Using PBEsol in the unnamed plane-wave code, we search for the strain along [110] under uniaxial stress that gives BaTiO3 (cubic perovskite) a density of 6.23 g/cm³, within a tolerance of 0.01 g/cm³. Keep in mind that the runs are limited to -3.6, -2.4, -1.2 and 0 %.

Our first calculation is at 0 %, and it gives 6.19 g/cm³. So far the result is too low. We know that stretching a crystal usually lowers its density. That points us to −2.4 %, and this run gives 6.27 g/cm³. From a linear estimate, the target should lie near −1.2 %. The closest setting available is −1.2 %, giving 6.23 g/cm³. That is within the tolerance, so the search ends here after three runs.